LuCuSn (P6_3mc): finding the biaxial strain in the (10-10) plane for a given density

Which biaxial strain in the (10-10) plane gives LuCuSn (P6_3mc) a density of 9.956 g/cm³, within 0.020 g/cm³? Runs with PET-OMAD-S in UPET 0.3.1 settle this. Restrict the search to -1.6, -0.8, 0, +0.8 and +1.6 %, since these are the only settings at which runs can be carried out.

At 0 % the result is 9.862 g/cm³. At present the value is too low. It is known that stretching a crystal usually lowers its density, so the search moves to -0.8 %. This gives 9.961 g/cm³. This is within the tolerance of the target, so the search ends here. Interpolation between the runs puts the exact value of 9.956 g/cm³ at about -0.760 %.